**Finding the share of S replaced by P for a target lattice parameter a in ZnS (wurtzite)**

We look for the share of S replaced by P that brings the lattice parameter a of ZnS (wurtzite) to 3.79 Å (tolerance 0.01 Å), calculating with PBE in VASP 6.6.1. Only the settings 0, 5.56, 12.5 and 25 % are available for runs.

At 0 %, the calculation gives 3.85 Å. 5.56 % is tried next and gives 3.84 Å. It was the only direction left, because the first run used an extreme setting and its value was too high.

The change was in the right direction but too small. A run at 25 % yields 3.80 Å. This is within the tolerance, so the search ends.